Out of 10 crystals of space group R-3m, we want the one with a minimum direct gap of 5.9 eV within 0.1 eV. The minimum direct gap comes from HSEsol calculations in VASP 6.6.1, done candidate by candidate. The atomic positions and cell shapes used here were obtained earlier with PBEsol. The candidates and their known mean atomic mass are listed in the table below.

\begin{tabular}{lr}
\hline
candidate & mean atomic mass (u) \\
\hline
YCuO2 & 46 \\
Pb2TeS & 144 \\
KScO2 & 29 \\
AgBiS2 & 95 \\
AgBiSe2 & 119 \\
Ca2PI & 60 \\
HgPb3S4 & 119 \\
AgBiO2 & 87 \\
NaInSe2 & 74 \\
Ba2CuClO2 & 68 \\
\hline
\end{tabular}

Earlier results tell us that for crystals of space group R-3m, the minimum direct gap is mostly smaller when the mean atomic mass is higher. That guides the choice here.

We begin with Pb2TeS and obtain 0.8 eV. That is too low, so next we take a crystal with a lower mean atomic mass: KScO2, whose mean atomic mass is 29 u. It gives 5.8 eV. That meets the target of 5.9 eV within the tolerance, and the search stops here.